Effect of pressure on the lattice parameter c of Si3GeC4 (Pmm2)

This search finds the pressure that brings the lattice parameter c of Si3GeC4 (Pmm2) to 12.03 Å, with a tolerance of 0.01 Å. All runs were done with rev-vdW-DF2 in Quantum ESPRESSO. For this question, the choice is limited to 0, 1, 2 and 4 GPa, since those are the only settings at which runs are possible.

We start at 2 GPa. This gives 12.11 Å.

The current value is too high, and pressure usually shortens the lattice parameters. This points to 4 GPa as the next setting. The run gives 12.03 Å. The target is met at 4 GPa, with 12.03 Å.